Using PBE+D3(BJ) in GPAW, we calculate the elastic constant C44 of 8 crystals of space group R-3m one at a time until one comes to 29.55 GPa, within 0.80 GPa. For reference, the table below lists the formation energy of every candidate, taken from earlier calculations.

```
candidate,formation energy (eV/atom)
Bi2S3,-0.4817
In2S3,-0.6672
Sb2Se3,-0.2715
GaS,-0.7285
Bi2Se3,-0.3953
Bi2Te3,-0.2247
Sb2S3,-0.3510
CdCl2,-1.2083
```

In earlier results for crystals of space group R-3m, candidates with a higher formation energy have mostly had a higher elastic constant C44, which points the search in a useful direction.

The search begins with Bi2Te3, which gives 35.80 GPa. Too high. The next candidate, Bi2Se3, has a lower formation energy (-0.3953 eV/atom) and gives 29.66 GPa. That matches 29.55 GPa within the tolerance, so this crystal is the one sought, found after two runs.